Share of Mg replaced by Cd as a handle on the density of MgZnSe2 (P3m1)

Here's the question: at which share of Mg replaced by Cd does the density of MgZnSe2 (P3m1) reach 5.3 g/cm³, to within 0.1 g/cm³? We answer it with LDA calculations in the unnamed code. Before guessing, remember that the setting can only be 0, 33.3, 66.7 and 100 %, because those are the runs we are able to do.

Starting with 0 %, the result is 4.4 g/cm³. Look at where we started: an end of the range, and the value was already too low. Only one direction is left, so we go to 33.3 %, which gives 4.9 g/cm³. Put a straight line through the last two results and it crosses the target around 60 %. The closest setting on offer is 66.7 %, which gives 5.3 g/cm³. That is within the tolerance, so we stop.